Using PBEsol in the unnamed code, I compute the Young's modulus of one candidate after another among 13 crystals of space group Pmm2 that contain sulfur until one is at 81.44 GPa to within 2.00 GPa.

I collected the mean nearest-neighbour distance of the candidates from earlier calculations:

```
candidate	mean nearest-neighbour distance (Å)
MgZn5S6	2.33
BeCdSeS	2.27
Mg3Cd3SeS5	2.63
Hg4SeS3	2.56
Cd3HgTe3S	2.67
MgCdSeS	2.50
CdHgSeS	2.56
Zn3HgTe3S	2.50
Mg3HgTe3S	2.63
HgPb3Te3S	2.87
ZnHgSeS	2.42
ZnCdSeS	2.42
InCuSeS	2.37
```

Earlier results for crystals of space group Pmm2 that contain sulfur show that those with a larger mean nearest-neighbour distance mostly have a lower Young's modulus. I use this to choose the next candidate.

1. Candidate 1 is HgPb3Te3S. Result: 53.81 GPa.
2. That falls short, so I went to a smaller mean nearest-neighbour distance with Cd3HgTe3S (2.67 Å): 38.46 GPa.
3. With Cd3HgTe3S the result got further from the target, so the mean nearest-neighbour distance alone does not decide it. To bring the value up I chose MgZn5S6, whose mean nearest-neighbour distance of 2.33 Å is smaller. Its result is 80.74 GPa.

Good enough: this crystal meets the target, and it took three runs.